The question is which of 11 crystals of three elements has a band gap of 1.78 eV, within 0.20 eV. The band gap is calculated with GLLB-SC in GPAW, one candidate at a time. Before these runs, all structures were relaxed with LDA.

Below is the mean atomic mass of each candidate, which is known in advance.

```
candidate  structure  mean atomic mass (u)
Al2AsP          P3m1                    40
InAlN2        Pmn2_1                    42
Si3SnO8          R3m                    28
ZrSi5N8          I-4                    25
ZnIn2Te4         I-4                   115
PbTiO3          P4mm                    61
Cs2ZnS2         Ibam                    79
TiSi5N8          I-4                    21
NaNbO3          Pnma                    33
TiSi2O6         C222                    22
B3SbAs2         Imm2                    51
```

For crystals of three elements, earlier results suggest that a higher mean atomic mass usually comes with a smaller band gap, so the choice follows that trend. First up is TiSi2O6, which gives 6.97 eV. That is too high, so a crystal with a higher mean atomic mass comes next: Cs2ZnS2, whose mean atomic mass is 79 u. It gives 5.68 eV. Since the result is above the target, I picked ZnIn2Te4, with a higher mean atomic mass of 115 u, and got 1.70 eV. It falls within the tolerance, so the crystal has been found.